Selecting from crystals that contain arsenic a crystal of given effective electron mass

Among 9 crystals that contain arsenic, we seek one whose effective electron mass is 1.164 mₑ within 0.010 mₑ, calculating candidates one by one with PW91 in GPAW. Structural relaxation had been carried out in advance with PBEsol.

Earlier calculations give the minimum direct gap of each candidate, as listed in the table below.

```
candidate	minimum direct gap (eV)
Mg4ZnCdAs4 (Pm)	0.549
Li2NbAsO6 (R3)	3.083
AlGa2As2P (I-4m2)	1.350
AlGaInAs3 (Imm2)	0.501
Al4Ga4As5P3 (Pm)	1.104
Ga3AsP2 (P3m1)	1.264
Al2GaInSbAs3 (Amm2)	0.494
Al2AsP (R3m)	2.236
Al2SbAs (C222)	1.151
```

For crystals that contain arsenic, previous results indicate that the effective electron mass tends to be larger when the minimum direct gap is larger. This tendency informs which candidate is tried.

1. For Al2GaInSbAs3, the first crystal calculated, the effective electron mass is 0.059 mₑ.
2. As the result falls short of the target, the next candidate should have a larger minimum direct gap. Al2AsP, with 2.236 eV, yields 0.317 mₑ.
3. Being too low, the result points towards a larger minimum direct gap. The choice falls on Li2NbAsO6 (3.083 eV), which gives 1.159 mₑ.

This is the crystal that was looked for, and no further candidates need be examined.